### Ionisation energy across films that contain niobium: search for a target value

The goal is an ionisation energy of 7.45 eV, with a tolerance of 0.20 eV. We go through 13 films that contain niobium one at a time and calculate the ionisation energy with r2SCAN in VASP. All calculations use structures relaxed beforehand with PBEsol. From earlier calculations, the band gap of every candidate is already known:

```
candidate       crystal structure                   film  band gap (eV)
LaNbSi2O8(100)              I-4m2                 10.3 Å           2.78
NbNO(010)                  P2_1/c                  7.5 Å           1.10
Nb2Te3(010)                  C2/m                  3.6 Å           0.28
TaNbO5(010)                P2_1/m                  5.7 Å           2.66
LiNbO2(11-20)            P6_3/mmc                  5.8 Å           0.18
Ba2YNbO6(110)                   –  9 Å, O at the surface           2.76
NbSi2C3(11-20)               P3m1                  6.3 Å           0.23
NbAlO4(100)                  C2/m                  5.8 Å           4.16
NbGaO4(110)                  C2/m                  3.6 Å           3.97
NbInO4(001)                  P2/c                  7.7 Å           3.12
NbSiC2(11-20)              P6_3mc                  6.4 Å           0.67
NbVO4(010)                   Pmma                  3.9 Å           0.16
YNbO4(001)                   P2/c                 10.5 Å           3.87
```

Earlier results for films that contain niobium show that those with a larger band gap mostly have a higher ionisation energy. This guides the choice of the next candidate.

A calculation on LaNbSi2O8(100) opens the search and returns 7.24 eV. Since the value is too low, the next choice is NbInO4(001), with a larger band gap of 3.12 eV. The calculation returns 6.83 eV. The result for NbInO4(001) increases the distance to the target, against expectation from its band gap. The search proceeds with other candidates. To bring the result up toward the target, we choose a larger band gap: YNbO4(001) with 3.87 eV, giving 7.49 eV. This meets the target of 7.45 eV, and the search stops after three runs.